Using PBE in GPAW 26.7.0, we search for the shear strain between [0001] and [11-20] that gives NaLiNb2O6 (R3) an effective electron mass of 1.082 mₑ, within 0.020 mₑ. All structures used here had first been relaxed with PBEsol. At settings other than 0, +0.75, +1.5 and +2.25 %, no runs could be done.

At 0 %, the first calculation gives 1.471 mₑ. With the first run at the limit of the range and its value too high, only the settings on the far side were left to try. +0.75 % came next and gave 1.269 mₑ. From a straight line through the last two runs, the target should be reached near +1.44 %. The run at +1.5 %, the nearest available setting, gives 1.192 mₑ. A linear estimate based on the last two runs points to about +2.57 %. We therefore run at +2.25 %, the closest available setting, and obtain 1.079 mₑ. This is within the tolerance, so the search ended after four runs.

The complete set of runs, in the order in which they were made, is shown in the table below.

```
strain (%)	electron mass (mₑ)
0	1.471
0.75	1.269
1.5	1.192
2.25	1.079
```